Among 12 sheets that contain selenium, I want the one whose electron affinity comes to 3.88 eV within 0.07 eV. The electron affinity is calculated with r2SCAN+D3(BJ) in the unnamed plane-wave code, candidate by candidate. From earlier calculations I already have the mean nearest-neighbour distance of each candidate:

```
candidate,form,mean nearest-neighbour distance (Å)
Ga4SeS5,single layer,2.2520
In2SeS,2 layers,2.5827
Bi2Se3,single layer,2.7731
Ga2SeS,single layer,2.3616
WSeS,3 layers,2.4429
Hf2SeS3,3 layers,2.5591
TiSn3SeS7,single layer,2.4991
Nb3ReSe8,single layer,2.5623
ZrSeS,2 layers,2.6050
GeAsSe,single layer,2.3892
Al2Se5,2 layers,2.4103
AgBiP2Se6,4 layers,2.3266
```

Among sheets that contain selenium, a larger mean nearest-neighbour distance has mostly gone with a larger electron affinity in earlier results, so I let the mean nearest-neighbour distance guide my choice. First candidate: Ga4SeS5. Its electron affinity comes out as 3.64 eV. That is below the target. I move to a larger mean nearest-neighbour distance and take Ga2SeS (2.3616 Å), which gives 3.62 eV. For Ga2SeS the value went the wrong way despite its mean nearest-neighbour distance, so the rule of thumb does not hold every time. The search continues. Since the value is too low, I pick GeAsSe, whose mean nearest-neighbour distance is larger at 2.3892 Å. Result: 3.66 eV. The result is too low. Next is WSeS, with a mean nearest-neighbour distance of 2.4429 Å, which is larger. It gives 3.85 eV. It matches 3.88 eV within the tolerance, so this is the crystal I wanted.